### Target transverse strain for Ba4CaZr5O15 (Cmmm): search over the strain along [001] under uniaxial stress

We search for the strain along [001] under uniaxial stress that brings the transverse strain of Ba4CaZr5O15 (Cmmm) to -0.208 % ± 0.040 %. All runs use PBE in the unnamed code. Runs are possible only at -2, -1, +1 and +2 %.

We start at -1 %. The result is 0.212 %.

The value so far is too high. Since a crystal that is stretched in one direction usually shrinks across it, the next setting is +1 %. It gives -0.205 %.

The result meets the target of -0.208 % within the tolerance. The search ends after two runs.